The lattice parameter a of NbSiC2 (P6_3mc) should come to 3.1200 Å, within 0.0040 Å. The pressure that achieves this is sought with PBEsol in the unnamed plane-wave code. The available settings are 0, 5, 10 and 20 GPa, and nothing in between can be run.

At 0 GPa, the first result is 3.2024 Å. The value so far is too high. Since pressure usually shortens the lattice parameters, the next setting is 10 GPa. It gives 3.1566 Å. A straight line through the last two runs reaches the target near 18.0 GPa. The nearest available setting is 20 GPa, which gives 3.1184 Å. Close enough to 3.1200 Å. The search stops after three runs.